Log: screening crystals that contain indium by effective hole mass

Target: an effective hole mass of 0.407 mₑ, within 0.010 mₑ, among 11 crystals that contain indium. Calculations are vdW-DF-cx in SIESTA 5.4.2, one candidate per run. The structures are not relaxed at this level. I took them from a PBEsol relaxation done beforehand.

From earlier calculations I already have the minimum direct gap of each candidate:

| candidate | minimum direct gap (eV) |
|---|---|
| InAlN2 (P3m1) | 1.091 |
| AlGa2In3N6 (P31m) | 0.661 |
| ScInN2 (R-3m) | 1.492 |
| AlGa2In3P6 (P31m) | 1.077 |
| Sc3In2N5 (R-3m) | 1.846 |
| AlIn4As3P2 (I-4m2) | 0.502 |
| Al4GaIn7N12 (P3m1) | 0.597 |
| Sc4AlInN6 (Cm) | 1.382 |
| AlIn4P5 (R3m) | 1.067 |
| Sc4InBN6 (Cm) | 1.567 |
| YSc4InN6 (Cm) | 1.125 |

Among crystals that contain indium, a larger minimum direct gap has mostly gone with a larger effective hole mass in earlier results, so I let that guide the choice. Starting with AlGa2In3P6, I get an effective hole mass of 0.243 mₑ. The result is below the target, so I picked ScInN2, with a larger minimum direct gap of 1.492 eV. Result: 0.413 mₑ. That matches 0.407 mₑ within tolerance, so I have my crystal.